Using PBE in VASP, the pressure was adjusted from run to run to bring the lattice parameter c of Fe2Co2Ni (C2/m) to 6.10 Å, within 0.01 Å. The available settings are limited to 0, 2.5, 5 and 10 GPa.

A first calculation at 0 GPa returns 6.15 Å. It is known that pressure usually shortens the lattice parameters. As the value at this point was too high, 5 GPa was chosen next and returned 6.10 Å. This is within the tolerance of the target, so the search ends here.